Which of the films that contain tin has the surface energy we want

The task is to find, among 9 films that contain tin, a crystal with a surface energy of 1.5 J/m², to within 0.1 J/m², calculating one candidate at a time with r2SCAN in VASP.

Earlier calculations provide the mean nearest-neighbour distance for all of the candidates, collected in this table:

\begin{tabular}{lrrr}
\hline
candidate & crystal structure & film & mean nearest-neighbour distance (Å) \\
\hline
Si2GeSnC2(100) & I-4m2 & 6.9 Å & 2.00 \\
Mg2Cu2SnSb(100) & Pmn2\_1 & 4.3 Å & 2.57 \\
AuSn(110) & P4/mmm & 4.9 Å & 2.91 \\
Sn3Te2Se(11-20) & P-3m1 & 8.7 Å & 2.87 \\
WSn2(0001) & P6\_222 & 15.0 Å & 2.79 \\
Cu2SnS3(010) & Cc & 17.5 Å & 2.30 \\
GeSn2N4(010) & P2\_1/m & 5.0 Å & 1.89 \\
Sn2TeSe(11-20) & R-3m & 4.3 Å & 2.80 \\
ZnSnSb2(110) & I-42d & 8.9 Å & 2.68 \\
\hline
\end{tabular}

Among earlier results for films that contain tin, those with a larger mean nearest-neighbour distance mostly have a lower surface energy, so that is what guides the choice here.

We start with AuSn(110), and its surface energy comes out as 0.4 J/m². Since that is too low, Cu2SnS3(010), with a smaller mean nearest-neighbour distance of 2.30 Å, is next. Result: 0.5 J/m². The value is too low. The next choice is therefore GeSn2N4(010), which has a smaller mean nearest-neighbour distance of 1.89 Å, and its result is 1.9 J/m². Drawing a straight line through the last two points, the target should sit near a mean nearest-neighbour distance of 2.01 Å. The closest remaining candidate is Si2GeSnC2(100), at 2.00 Å, which gives 1.4 J/m². This is the one we wanted, and the search ends after four runs.